Search among crystals of space group C2/m for a given volume per atom

The question is which of 16 crystals of space group C2/m has a volume per atom of 24.208 Å³, within 0.800 Å³. I calculate the volume per atom with PET-OMat-S+D3(BJ) in UPET, one candidate at a time. The mean atomic mass of each candidate is known in advance, as listed here.

```json
[
  {"candidate": "As2Te3", "mean atomic mass (u)": 107},
  {"candidate": "Ca2Mn3O8", "mean atomic mass (u)": 29},
  {"candidate": "ScAl5N6", "mean atomic mass (u)": 22},
  {"candidate": "ZrHf2Se6", "mean atomic mass (u)": 102},
  {"candidate": "CuSbCl4", "mean atomic mass (u)": 55},
  {"candidate": "Sb2Te3", "mean atomic mass (u)": 125},
  {"candidate": "TiGeTe6", "mean atomic mass (u)": 111},
  {"candidate": "Ga3SeS2", "mean atomic mass (u)": 59},
  {"candidate": "Zn2As2O7", "mean atomic mass (u)": 36},
  {"candidate": "NbAlO4", "mean atomic mass (u)": 31},
  {"candidate": "Ge3SnO8", "mean atomic mass (u)": 39},
  {"candidate": "Sb4Te3Se3", "mean atomic mass (u)": 111},
  {"candidate": "Sc4InN5", "mean atomic mass (u)": 36},
  {"candidate": "YCl3", "mean atomic mass (u)": 49},
  {"candidate": "Bi2Te3", "mean atomic mass (u)": 160},
  {"candidate": "HfPtS4", "mean atomic mass (u)": 84}
]
```

Earlier results for crystals of space group C2/m show that those with a higher mean atomic mass mostly have a larger volume per atom. I used this to guide the choice.

Starting with Sb4Te3Se3, I obtain a volume per atom of 29.008 Å³. Above the target, so next comes HfPtS4, whose mean atomic mass is lower at 84 u. It gives 20.042 Å³. Linear estimate from the last two results: a mean atomic mass of about 97 u. Nearest remaining candidate: ZrHf2Se6, with 102 u. Result: 24.307 Å³. This crystal meets the criterion, so I stopped after three runs.